### Which biaxial strain in the (0001) plane gives the target mean nearest-neighbour distance in Ge (P6_3/mmc)

Aim: find the biaxial strain in the (0001) plane at which Ge (P6_3/mmc) has a mean nearest-neighbour distance of 2.3966 Å, within 0.0030 Å. Method: LDA, run in CP2K. The choice is restricted to -2.4, -1.2, 0, +1.2 and +2.4 %.

At 0 %, the first calculation gives 2.4158 Å.

The value so far is too high. Since stretching a crystal usually moves its atoms apart, the next setting is −2.4 %, on the side this points to. It gives 2.3758 Å.

Drawing a straight line through the last two results puts the target near −1.2 %. At −1.2 %, the nearest available, the value is 2.3954 Å.

This is close enough, and the search ends.